Searching gallium-doped crystals for a target maximum gap near the Fermi level

The search covers 13 gallium-doped crystals. The goal is a maximum gap near the Fermi level of 7.15 eV, within 0.10 eV. Each candidate is calculated in turn with LDA in CP2K. The distance to the site's neighbours of each candidate is known from earlier calculations. The table lists it.

| candidate | crystal structure | defect | mean distance to neighbours (Å) |
|---|---|---|---|
| CdSnP2 | I-42d | Ga-doped, cell of 32 atoms | 2.379 |
| SiGeO4 | Cmmm | Ga-doped, cell of 24 atoms | 1.924 |
| AlF3 | R-3c | Ga-doped, cell of 32 atoms | 1.871 |
| GeBi2Te4 | R-3m | Ga-doped, cell of 28 atoms | 2.957 |
| Ge6Te5S | P1 | Ga-doped, cell of 24 atoms | 2.947 |
| ZnSiAsP | Cc | Ga-doped, cell of 32 atoms | 2.365 |
| SiGe3 | R3m | Ga-doped, cell of 28 atoms | 2.383 |
| AlBiO3 | R3c | Ga-doped, cell of 40 atoms | 1.971 |
| SiGe | I-4m2 | Ga-doped, cell of 30 atoms | 2.389 |
| BSb | zinc blende | Ga-doped, cell of 54 atoms | 2.457 |
| Al2SbAs | C222 | Ga-doped, cell of 24 atoms | 2.540 |
| Al2PN | P3m1 | Ga-doped, cell of 36 atoms | 2.120 |
| Zn3CdTe2Se2 | Cmm2 | Ga-doped, cell of 32 atoms | 2.611 |

Among gallium-doped crystals, those with a larger distance to the site's neighbours mostly have a smaller maximum gap near the Fermi level. Earlier results show this. The search uses it.

The first candidate is Ga-doped SiGe3. Its maximum gap near the Fermi level comes out at 0.34 eV.

This is below the target. A candidate with a smaller distance to the site's neighbours is needed, and Ga-doped AlF3 (1.871 Å) is chosen. It gives 7.19 eV.

This crystal meets the target of 7.15 eV. The search stops here.